Calculations with PET-OMat-S in UPET were used to find, among 12 point defects in crystals that contain gallium, one whose substitution energy is 0.6 eV, within 0.1 eV. One candidate was calculated at a time.

Earlier calculations have already provided the change in volume per atom of every candidate. These values are listed here:

| candidate | crystal structure | defect | change in volume (%) |
|---|---|---|---|
| Mg2GaCuSe4 | I-42m | S-doped, cell of 40 atoms | -0.799 |
| Al2GaN3 | P3m1 | Si-doped, cell of 24 atoms | -2.431 |
| Al4GaN5 | R3m | Sn-doped, cell of 40 atoms | 1.300 |
| GaN | zinc blende | Cd-doped, cell of 32 atoms | 2.504 |
| MgGa2SnAs4 | I-42m | Ge-doped, cell of 32 atoms | 0.516 |
| Ga2SbP | P3m1 | Pb-doped, cell of 36 atoms | 2.279 |
| AlGa2N3 | P6_3mc | Hg-doped, cell of 36 atoms | 2.552 |
| Al2GaInN4 | P-42m | Si-doped, cell of 32 atoms | -0.914 |
| Al3GaIn3As7 | R3m | S-doped, cell of 42 atoms | 0.036 |
| GaP | I-4m2 | Al-doped, +2.4% biaxial strain in the (001) plane, cell of 32 atoms | -0.003 |
| AlGaSbP | R3m | Sn-doped, cell of 28 atoms | 1.896 |
| Al5Ga2Sb2As5 | R3m | Zn-doped, cell of 42 atoms | -0.054 |

Earlier results for point defects in crystals that contain gallium show that those with a larger change in volume per atom mostly have a higher substitution energy, and this was used to guide the choice of candidates.

The first candidate taken was Sn-doped Al4GaN5, and its substitution energy came out as 2.1 eV. The result exceeded the target, and Al-doped GaP, whose change in volume per atom was -0.003 %, was chosen for its smaller change in volume per atom. It gave -0.4 eV. A linear estimate from the last two results places the target at a change in volume per atom of about 0.518 %. The nearest remaining candidate is Ge-doped MgGa2SnAs4, at 0.516 %, which gave 0.9 eV. From a straight line through the last two results, a change in volume per atom of about 0.396 % would be needed. S-doped Al3GaIn3As7, with 0.036 %, is the closest of those left and gave -0.1 eV. No crystal meeting the criteria was identified in four runs. A change in volume per atom in the range 0.036 % to 0.516 % is indicated by the results and by the rule used for the search, but no candidate that has not yet been tried lies in that range. The best result, 0.9 eV, was obtained for Ge-doped MgGa2SnAs4.